This search determines the biaxial strain in the (001) plane that brings the volume per atom of NiPt3Si3Ge (Pm) to 14.99 Å³, within 0.02 Å³. Calculations use MACE-MPA-0 and are performed in MACE. Runs are available only at the following settings: -1.6, -0.8, 0, +0.8 and +1.6 %.

The initial calculation at -0.8 % yields 14.84 Å³. The current result is too low. It is known that stretching a crystal usually gives it more volume. Accordingly, +0.8 % is chosen next. Result: 15.05 Å³. A straight line through the last two runs reaches the target at about +0.34 %. The nearest available setting is 0 %, which gives 14.95 Å³. Since the target of 14.99 Å³ lies between the results for the adjacent settings 0 % and +0.8 %, and neither is within the tolerance, the search stops here. Best result: 0 %, with 14.95 Å³. The straight line joining both results crosses the target at roughly +0.32 %.